### Finding the strain along [0001] under uniaxial stress that gives Ga4InAs2P3 (R3m) the wanted volume per atom

For Ga4InAs2P3 (R3m), the aim was to find the strain along [0001] under uniaxial stress at which the volume per atom reaches 22.49 Å³, to within 0.03 Å³. The calculations were made with PET-OMAD-S in UPET. Runs are possible only at the following settings: 0, +1, +2 and +3 %.

I began at 0 %, which gave 22.15 Å³. With the result too low, I relied on the fact that stretching a crystal usually gives it more volume. That points towards +1 %, which gave 22.28 Å³. On a straight line through the two latest runs, the target falls at about +2.6 %. The run at +3 %, the closest available, gave 22.54 Å³. With the target between the values at +1 % and +3 %, I chose +2 % in between. It gave 22.41 Å³. Neither +2 % nor +3 % gives a result within the tolerance, although these two settings are neighbours and their results lie on either side of 22.49 Å³. Of the two, +3 % comes closest with 22.54 Å³. Interpolating linearly between them would put 22.49 Å³ at about +2.6 %.